Screening crystals that contain phosphorus for a target band gap

This brief searches 12 crystals that contain phosphorus for a band gap of 1.557 eV within 0.100 eV. Candidates are calculated one by one with PBE0 in VASP. All structures were relaxed with r2SCAN before these calculations. Known values of mean atomic mass for all candidates are as follows.

```
candidate	structure	mean atomic mass (u)
Al3GaPN3	P1	28
Al2InP2N	Pm	41
CrPO4	Cmcm	24
In3As2P	C222	88
InB2PN2	P3m1	33
In3As2P	Imm2	88
NaPCO	R3m	20
In3As2P	C2	88
Ga4Sb3P	Pmm2	84
AlInAsP	P3m1	62
GaB2SbP2	P3m1	46
Al3GaAs3P	Pm	51
```

Among crystals that contain phosphorus, a higher mean atomic mass has mostly gone with a smaller band gap in earlier results. The choice follows this.

1. Starting with In3As2P (Imm2), the calculated band gap is 1.320 eV.
2. The last result is too low, so a crystal with a lower mean atomic mass comes next: Ga4Sb3P, at 84 u. It gives 1.496 eV.

Close enough to 1.557 eV, so this crystal is the one looked for.